At what biaxial strain in the (010) plane does the volume per atom of InAlSb2 (Cm) reach 32.06 Å³, within 0.06 Å³? Calculations with PET-MAD-S 1.6 in UPET answer this. Only -1.5, -0.75, 0, +0.75 and +1.5 % are open to calculation.

At -1.5 %, the result is 31.48 Å³. The value so far is too low. Since stretching a crystal usually gives it more volume, the next setting is -0.75 %. It gives 31.78 Å³. By a linear estimate, the target lies at about -0.05 %. The closest available setting is 0 %, and it gives 32.10 Å³. This is within the tolerance. The search ends.